**Crystals of four elements: search by maximum zone-centre phonon frequency without LO shift**

Among 11 crystals of four elements, one with a maximum zone-centre phonon frequency without LO shift of 814 cm⁻¹ (tolerance 10 cm⁻¹) is wanted. Candidates are calculated singly with PET-OMat-S in UPET 0.3.1. The bulk modulus of each candidate is known from earlier calculations:

<table>
<tr><th>candidate</th><th>structure</th><th>bulk modulus (GPa)</th></tr>
<tr><td>Mn2PtRuP2</td><td>Pmn2_1</td><td>132</td></tr>
<tr><td>HfNbAl3C4</td><td>P-6m2</td><td>196</td></tr>
<tr><td>HfTi2V2N5</td><td>R-3m</td><td>247</td></tr>
<tr><td>Ga4SbAs2N</td><td>Pm</td><td>63</td></tr>
<tr><td>Ni4CuAgSn2</td><td>Pm</td><td>139</td></tr>
<tr><td>SrFe2SnO6</td><td>P4/mmm</td><td>141</td></tr>
<tr><td>Al3GaIn2P6</td><td>Cm</td><td>72</td></tr>
<tr><td>CaTiMn4Si4</td><td>C2/m</td><td>129</td></tr>
<tr><td>Ti3Mo2C2N3</td><td>R3m</td><td>270</td></tr>
<tr><td>ZnCd2SeS2</td><td>P3m1</td><td>52</td></tr>
<tr><td>La2ScFeO6</td><td>R-3</td><td>134</td></tr>
</table>

In earlier results for crystals of four elements, the maximum zone-centre phonon frequency without LO shift is mostly higher where the bulk modulus is higher. The search relies on this within these crystals.

1. We start with La2ScFeO6. Its maximum zone-centre phonon frequency without LO shift comes out as 633 cm⁻¹.
2. The value falls short. HfNbAl3C4, with a higher bulk modulus of 196 GPa, is tried next and gives 819 cm⁻¹.

This crystal meets the target of 814 cm⁻¹ within tolerance, so the search stops.